**Screening crystals that contain molybdenum for a target formation energy**

The search covers 11 crystals that contain molybdenum and looks for a formation energy of −0.174 eV/atom, allowing 0.030 eV/atom. Candidates are calculated singly with rVV10, using the unnamed plane-wave code.

The table below lists the mean nearest-neighbour distance of each candidate, as known from earlier calculations.

| candidate | mean nearest-neighbour distance (Å) |
|---|---|
| WMoTe4 (P2_1/m) | 2.7857 |
| Mo4Te5S3 (P3m1) | 2.6118 |
| Ti3MoSe8 (P-6m2) | 2.5922 |
| PtMoSe4 (P2/m) | 2.5759 |
| NbW2MoS8 (P-6m2) | 2.4543 |
| NbMo3S8 (Imm2) | 2.4451 |
| PtMo3Se8 (Pmm2) | 2.5766 |
| WMoTe2S2 (Cm) | 2.5441 |
| ZrMoSe4 (P2/m) | 2.6331 |
| MoSeS (P-6m2) | 2.5033 |
| TiWMo2Te8 (Pmm2) | 2.7718 |

For crystals that contain molybdenum, a larger mean nearest-neighbour distance has mostly been found together with a higher formation energy in earlier results. The search uses this to decide which candidate to calculate next.

The first candidate is NbMo3S8, whose formation energy comes out as −1.012 eV/atom. With the last result too low, TiWMo2Te8 is chosen next for its larger mean nearest-neighbour distance of 2.7718 Å. Its calculation gives −0.192 eV/atom. With this value the crystal meets the requirement, and no further candidates need to be calculated.